To determine at which share of Li replaced by Na the electronic permittivity of Li3BrCl2 (Immm) comes to 3.226 (within 0.030), we performed a series of PBEsol calculations with VASP. Runs can be carried out only at 0, 16.7, 50, 83.3 and 100 %, with no intermediate settings.

Starting at 16.7 %, we obtain 3.118. This is too low, and since a single run does not show which direction to take, a second run was made at 0 %, giving 3.244.

This agrees with the target of 3.226 within the tolerance, and the search therefore ends here. Interpolated between the runs, the setting giving precisely 3.226 lies at about 2.4 %.